**Screening of crystals that contain lanthanum for a target band gap**

To identify which of 10 crystals that contain lanthanum reaches a band gap of 3.35 eV within 0.20 eV, the band gap is calculated candidate by candidate with PBEsol as implemented in VASP. The formation energy of each candidate, known from earlier calculations, is listed in the following table.

| candidate | structure | formation energy (eV/atom) |
|---|---|---|
| LaScCu2Te2O2 | P4mm | −1.7889 |
| La3Sc3Hg2C2 | P-4m2 | −0.3553 |
| LaPt2GePb | Pmm2 | −0.7121 |
| KLaTiBiO6 | F-43m | −2.3080 |
| LaYTa2O8 | Cm | −3.2415 |
| LaCoPtSi2 | I-4m2 | −0.9306 |
| La2AlInO6 | R-3 | −2.9882 |
| La3Y3Ta2O14 | Pm | −3.5105 |
| La2CrSnO6 | P4/mmm | −2.4923 |
| LaSc5Al2O12 | Cm | −3.4186 |

Earlier results for crystals that contain lanthanum show that those with a higher formation energy mostly have a smaller band gap. This trend was used to guide the choice of candidates.

1. The search is begun with La2CrSnO6, giving 0.00 eV.
2. The result lies below the target. Accordingly, La3Y3Ta2O14, whose formation energy of −3.5105 eV/atom is lower, is calculated next and gives 3.49 eV.

The target of 3.35 eV is reached within the tolerance, and the search was completed after two runs with this crystal.